The strain normal to the plane of Sc2FeBiO6 (Cm) as a function of biaxial strain in the (001) plane: locating the target

This part of the work searches over biaxial strain in the (001) plane for Sc2FeBiO6 (Cm) until its strain normal to the plane matches 0.63 % to within 0.10 %, using PBEsol calculations in VASP. For now, the set of settings we can run is limited to -2, -1, +1 and +2 %.

We started at -2 % and got 1.25 %.

So far the result is too high. Since a crystal that is stretched in a plane usually gets thinner across it, we moved to +1 % next, and that gave -0.63 %.

A linear estimate from the last two runs points to about -1.0 %. The nearest available setting is -1 %, and it gives 0.62 %.

That is within the tolerance, so the search ends here after three runs.